The aim is to find which of 12 crystals of three elements has a refractive index of 1.610, to within 0.040. The refractive index is calculated for one candidate at a time with r2SCAN+D3(BJ)-ATM in the unnamed code. The geometries come from an earlier relaxation with r2SCAN. Each candidate's band gap is already known from earlier work and is given in the table below.

\begin{tabular}{lrr}
\hline
candidate & structure & band gap (eV) \\
\hline
Zr3HfO8 & C222 & 4.6 \\
Zn2SeS & I-42d & 2.2 \\
Sr3Ta2O8 & R-3m & 4.9 \\
Na2SO4 & Fddd & 5.9 \\
SiGeO4 & P2 & 5.1 \\
ZrHfO4 & Pc & 4.5 \\
MgZnO2 & Pmc2\_1 & 2.7 \\
AgGaS2 & R-3m & 1.2 \\
LaNbS4 & I4\_1/a & 1.6 \\
Si5GeN8 & I-4 & 4.3 \\
Mg2SeS & I-42d & 3.6 \\
HfSnO4 & Pnc2 & 3.7 \\
\hline
\end{tabular}

For crystals of three elements, previous results suggest that the refractive index is mostly lower when the band gap is larger, and the candidates are chosen with this in mind. First, Si5GeN8 is calculated: 2.125. As the result is too high, the search moves to a larger band gap, choosing Na2SO4 (5.9 eV). This gives 1.480. A linear estimate from the last two results points to a band gap of roughly 5.6 eV. The closest remaining candidate is SiGeO4, at 5.1 eV, which gives 1.624. The target is met by SiGeO4, at 1.624, after three runs.